The question is: what thickness of a film with (100) faces brings the mean nearest-neighbour distance of Al2GaInN4 (I-4) to 1.7896 Å, to within 0.0040 Å? The calculations use LDA in the unnamed code. Runs can be done at 4.5, 6.8, 9 and 11.3 Å, and at no other setting.

Starting at 6.8 Å, the calculation gives 1.8403 Å. The value is above the target. With only one run we cannot tell which way to move, so we try 4.5 Å. The result is 1.7903 Å. This lies within the tolerance around the target, and the search is complete after two runs.